### Minimum direct gap of Si (diamond) as a function of shear strain ε_xy

The question is which shear strain ε_xy brings the minimum direct gap of Si (diamond) to 2.28 eV, within 0.02 eV. It is answered by PBEsol calculations carried out with the unnamed plane-wave code. Runs are available at 0, +0.29, +0.57, +0.86, +1.14, +1.43, +1.71 and +2 % and at no intermediate or further settings.

The first run, at +0.29 %, gives 2.46 eV. The result is too high. A second run at +1.14 % is needed to see the direction of the change and gives 2.28 eV. Since this is close enough to 2.28 eV, the search is complete.